**Matching a desired formation energy within crystals that contain tin**

The question is which of 10 crystals that contain tin has a formation energy of -0.715 eV/atom, within 0.070 eV/atom. Candidates were calculated one after another with PBE using VASP. The volume per atom of each candidate, as known from earlier calculations, is listed in the following table.

| candidate | structure | volume per atom (Å³) |
|---|---|---|
| Ca2Sn | antifluorite | 36.19 |
| SrZrIn3Sn3 | P4mm | 26.23 |
| MgSnP2 | I-42d | 25.53 |
| HfSn3O8 | R-3m | 15.56 |
| Si3Sn2Pb3 | R3m | 32.38 |
| ZrSnO4 | P-4m2 | 11.82 |
| Sn2TeS | P4/mmm | 29.32 |
| Al3Pd4Sn | R3 | 15.82 |
| V2NiSnO8 | C2/m | 12.84 |
| ZrV4Ni5Sn5 | R3m | 17.34 |

Among crystals that contain tin, a larger volume per atom has been found in earlier results to go mostly with a higher formation energy, and the choice of candidates was guided accordingly. The search was begun with ZrV4Ni5Sn5, for which -0.170 eV/atom was obtained. Too high a result led to the choice of a crystal with a smaller volume per atom, namely ZrSnO4 (11.82 Å³), which yielded -2.453 eV/atom. According to a linear estimate, a volume per atom of about 16.02 Å³ is required. The nearest candidate left is Al3Pd4Sn, at 15.82 Å³, which gave -0.757 eV/atom. This crystal is thus the one that was looked for, and no further candidates were calculated.